Finding the share of Si replaced by Sn that gives Si (diamond) a chosen transverse speed of sound

We want the transverse speed of sound of Si (diamond) to come to 5.15 km/s, give or take 0.20 km/s, by changing the share of Si replaced by Sn. Each run is a calculation with WC in SIESTA 5.4.2. Only the following settings are available for runs: 0, 37.5, 50, 75 and 100 %.

A first calculation at 75 % yields 2.29 km/s. The first value lies below the target. To learn which way to move, we add a run at 37.5 %, giving 3.19 km/s. We moved in the right direction, but not far enough. The next run, at 0 %, gives 5.14 km/s. Since this is within the tolerance, the search is finished after three runs.